Which of 13 crystals of two elements has a Fermi velocity of 4.935 ×10⁵ m/s, within 0.300 ×10⁵ m/s? Each candidate is calculated in turn. The calculations use PBE+D3(BJ) in GPAW. Earlier calculations give the mean nearest-neighbour distance of each candidate. The table lists them.

```
candidate,structure,mean nearest-neighbour distance (Å)
NaS2,CdI2 type,2.637
PdAs2,I4/mmm,2.707
CuI2,P4/mmm,2.604
TaSe2,R3m,2.594
RhSe2,CdI2 type,2.485
AlSn,WC type,2.898
Sr2N,R-3m,2.596
BiI,CsCl type,3.445
GaP,WC type,2.586
Ca2N,R-3m,2.413
PtSb2,P-3m1,2.688
IrS2,CdI2 type,2.362
AuSe,rock salt,2.718
```

The candidates are crystals of two elements. For such crystals of two elements, earlier results link a larger mean nearest-neighbour distance with a higher Fermi velocity in most cases. The choice relies on this link.

A first calculation for AuSe gives 10.745 ×10⁵ m/s. The result is too high. Next comes IrS2, with a smaller mean nearest-neighbour distance of 2.362 Å. Its value is 4.741 ×10⁵ m/s. This crystal is the one sought. The search ends.